To see at which pressure HfSi (NiAs type) attains a change in volume per atom of -1.378 %, within 0.200 %, we run a sequence of calculations with PET-OMat-S in UPET. The calculations are limited to a fixed set of settings, namely 1.5, 3, 4.5 and 6 GPa, and no values in between are available.

The first calculation is done at 6 GPa. It gives -4.797 %. The first run used a setting at one end of the available range, and its value came out too low. Only settings on one side remain, so the next run uses 4.5 GPa. It gives -3.678 %. A linear estimate from the last two runs puts the target at roughly 1.4 GPa. The nearest setting is 1.5 GPa, which gives -1.300 %. That lies within the tolerance of the target, so the search ends here.